### Worked example: a target density of states near the Fermi level among crystals of space group P6/mmm

Among 13 crystals of space group P6/mmm, we seek a density of states near the Fermi level of 0.496 states/eV per atom, within 0.010 states/eV per atom. Each trial is one r2SCAN calculation in GPAW. From earlier calculations, the candidates have the following values of volume per atom.

```
candidate  volume per atom (Å³)
SnSb                       28.0
LaPt3B                     17.6
CaSi2                      20.5
SrSi2                      22.9
BaSb2                      36.7
YCu5                       14.6
ScBe5                      10.5
SrGa2                      25.9
BaSi2                      25.4
ZrP2                       16.4
LiCu5                      13.6
NbAu2                      17.4
WSi2                       13.8
```

For crystals of space group P6/mmm, earlier results show that those with a larger volume per atom mostly have a higher density of states near the Fermi level, so the choice follows volume per atom.

Candidate 1 is NbAu2, which gives 0.308 states/eV per atom. This is too low, so a crystal with a larger volume per atom comes next: SnSb, with a volume per atom of 28.0 Å³. It gives 0.490 states/eV per atom. So SnSb is the crystal sought: 0.490 states/eV per atom, found after two runs.